**Finding a crystal with a given minimum direct gap among crystals of three elements**

Which of 9 crystals of three elements has a minimum direct gap of 1.259 eV, within 0.030 eV? We calculate the minimum direct gap for one candidate at a time, with TASK in GPAW 26.7.0. rev-vdW-DF2 provides the relaxed structures. The calculations here start from them.

For all candidates the mean atomic mass is known in advance. Here it is:

| candidate | structure | mean atomic mass (u) |
|---|---|---|
| WMo3Se8 | P-6m2 | 91.95 |
| WMo3O8 | P-6m2 | 49.97 |
| WMo3S8 | P-6m2 | 60.68 |
| As2TeO2 | R3m | 61.89 |
| WMo3Te8 | P-6m2 | 124.37 |
| In2PI | P-6m2 | 96.88 |
| Al2PN | P-6m2 | 24.74 |
| Ge8Se7S | Cm | 72.87 |
| GePSe3 | C2/m | 68.10 |

Among crystals of three elements, a higher mean atomic mass mostly goes with a smaller minimum direct gap, as earlier results show. This guides our next pick.

The search begins with WMo3O8, at a minimum direct gap of 1.556 eV. The result lies above the target. The next candidate needs a higher mean atomic mass. We take Ge8Se7S (72.87 u) and get 1.514 eV. This is too high. So we pick a crystal with a higher mean atomic mass: WMo3Se8, with 91.95 u. It gives 1.440 eV. Too high. In2PI has a higher mean atomic mass, 96.88 u. Its result is 1.274 eV. This crystal fits the target of 1.259 eV. We end the search here.